Using r2SCAN in the unnamed code, we look for the share of O replaced by As that brings the lattice parameter c of Y2O3 (P-3m1) to 5.87 Å, with a tolerance of 0.01 Å. The available settings are limited to 0, 3.7, 5.56 and 11.11 %.

Our first try is at 5.56 %, which gives 5.98 Å.

That is too high, and a single run doesn't tell us which way to go, so a second run is made at 3.7 %. It gives 5.87 Å.

This is close enough to the target, and no further runs are needed.